**Finding the biaxial strain in the (0001) plane that gives AlInP2 (P3m1) its desired band gap**

The aim here is to find the biaxial strain in the (0001) plane at which AlInP2 (P3m1) attains a band gap of 1.047 eV, to within 0.030 eV. The answer comes from calculations with PBEsol, run in VASP 6.6.1. Within this study, a crystal can be computed at -4.5, -3, -1.5 and 0 % only.

Starting at -1.5 % gives a value of 1.235 eV.

This is too high, and a single run does not show which way to go, so a second run is made at -3 %. It gives 1.062 eV. The result falls within the tolerance, which concludes the search.